For ZrTiO4 (Pmma), we look for the share of Ti replaced by Sn that gives a density of 5.79 g/cm³ within 0.06 g/cm³. The density is calculated with PBEsol, using the unnamed code. For this question, the set of allowed settings is fixed: 0, 25, 50, 75 and 100 %.

The first setting tried is 25 %, which gives 5.18 g/cm³. The result is too low, and one point does not give a direction. A second run at 0 % gives 4.86 g/cm³.

A straight line through the last two runs reaches the target at about 73 %. The nearest available setting is 75 %, and it gives 5.79 g/cm³. This result is within the tolerance, and the search ends after three runs.

For reference, the runs described so far are given below in the order of calculation.

| share replaced (%) | density (g/cm³) |
|---|---|
| 25 | 5.18 |
| 0 | 4.86 |
| 75 | 5.79 |